### Dependence of the volume per atom of ZnTe (zinc blende) on biaxial strain in the (110) plane

This section determines, by PBEsol calculations in Quantum ESPRESSO, the biaxial strain in the (110) plane that brings the volume per atom of ZnTe (zinc blende) to 27.48 Å³ within 0.03 Å³. Runs can be performed at -1.5, -1, -0.5 and 0 %, and at no other setting.

The first run, at 0 %, gives 27.88 Å³. The current result is too high, and stretching a crystal usually gives it more volume. The search therefore moves to −0.5 %. Result: 27.72 Å³.

The last step fell short of the target. A run further along, at −1.5 %, yields 27.42 Å³. The target lies between the results at −1.5 % and −0.5 %, so the next run is at −1 %, between the two. It gives 27.57 Å³. The search ends without a setting within the tolerance. The neighbouring settings −1.5 % and −1 % give results on either side of 27.48 Å³. The nearest result is that of −1.5 %, 27.42 Å³. A straight line between the two results gives the target at approximately −1.30 %.